For BaFeO3 (cubic perovskite), the question is which biaxial strain in the (001) plane gives a strain normal to the plane of 0.37 %, within 0.08 %. Calculations with PBEsol, run in Quantum ESPRESSO, are used to answer it. For this question, results exist at -1, -0.5, +0.5 and +1 % only.

We begin at -1 %, where the calculation gives 0.86 %.

Because a crystal that is stretched in a plane usually gets thinner across it, a result that is too high tells us which side to search on. The next run uses -0.5 % and gives 0.42 %.

This meets the target within the tolerance, and the search stops after two runs.